# Screening crystals of space group P3m1 that contain phosphorus for a wanted minimum optical phonon frequency

The aim is to find which of 8 crystals of space group P3m1 that contain phosphorus has a minimum optical phonon frequency of 50.0 cm⁻¹, within 2.0 cm⁻¹. The minimum optical phonon frequency is calculated for one candidate at a time with PBEsol in SIESTA.

The table below lists the volume per atom of every candidate, taken from earlier calculations.

| candidate | volume per atom (Å³) |
|---|---|
| GaIn2As2P | 25.83 |
| In2SbP | 30.34 |
| In3SbP2 | 28.66 |
| Al3BiSbP | 27.31 |
| GaInP2 | 23.14 |
| In3SbAsP | 29.64 |
| AlGaPN | 15.23 |
| Al3AsP2 | 21.54 |

The next candidate was chosen using a trend from earlier results for crystals of space group P3m1 that contain phosphorus: a larger volume per atom mostly goes with a lower minimum optical phonon frequency.

We start with In2SbP, which gives a minimum optical phonon frequency of 36.4 cm⁻¹. Since the value is too low, the next candidate is Al3BiSbP, with a smaller volume per atom of 27.31 Å³. Its result is 36.8 cm⁻¹. The value lies below the target. The next candidate, GaInP2, has a smaller volume per atom of 23.14 Å³ and gives 58.9 cm⁻¹. A straight line through the last two results suggests a volume per atom near 24.82 Å³. Of those remaining, GaIn2As2P (25.83 Å³) is closest, and it gives 38.5 cm⁻¹. The target was 50.0 cm⁻¹. Judging by the results and the guiding rule, this requires a volume per atom from 23.14 Å³ to 25.83 Å³. No candidate left to try has a value in this window, so the search stops. The nearest value found was 58.9 cm⁻¹, for GaInP2.